The aim is to establish, by r2SCAN calculations in VASP, the share of Ag replaced by Zn at which the density of states near the Fermi level of YAg (CsCl type) equals 0.689 states/eV per atom to within 0.004 states/eV per atom. Only the settings 0, 33.3, 66.7 and 100 % are available for calculation.

A first calculation at 33.3 % yields 0.697 states/eV per atom. The result exceeds the target, but one run cannot show the trend. A second run at 100 % gives 0.784 states/eV per atom. The last step went the wrong way, so the next run was at 0 %, on the other side. It gives 0.678 states/eV per atom. The target of 0.689 states/eV per atom falls between the results for the neighbouring settings 0 % and 33.3 %. Neither is within tolerance, so the search closes with no setting found. The best available is 33.3 % at 0.697 states/eV per atom, and a straight-line estimate puts the target near 19 %.

All calculations referred to above are set out below in the order performed.

```
share replaced (%)  DOS within 0.4 eV of the Fermi level (states/eV per atom)
33.3                                                                    0.697
100                                                                     0.784
0                                                                       0.678
```